The minimum direct gap of Al3GaP4 (Cm) should come to 2.176 eV, within 0.020 eV. I search over the strain along [010] under uniaxial stress, with HSE06@PBE in GPAW 26.7.0. Structural relaxation was done separately, with PBEsol. The available settings are 0, +1.2, +2.4 and +3.6 %, and nothing in between.

At 0 % the result is 2.478 eV.

Since the first run sat at an extreme setting and gave too high a value, only one direction is left to search. The next run used +2.4 %. It gave 2.276 eV.

A straight line through the last two runs reaches the target at about +3.6 %. The nearest setting available is +3.6 %, which gives 2.164 eV.

That is within the tolerance, so I stop here.

The table lists every run so far, in the order of execution.

```
strain (%),minimum direct gap (eV)
0,2.478
2.4,2.276
3.6,2.164
```